At which pressure does the effective hole mass of Li2MoGeO6 (R-3) reach 1.82 mₑ, within 0.01 mₑ? I answer this question with PBEsol calculations in ABINIT 10.8.3. For this question, I am limited to 0, 2, 4, 6 and 8 GPa.

My first run is at 0 GPa. The result is 1.90 mₑ. My first run used a setting at the end of the range, and its value came out too high. Only settings on one side remain, so I try 4 GPa next, which gives 1.83 mₑ. This result, 1.83 mₑ at 4 GPa, is within the tolerance, so the search ends after two runs.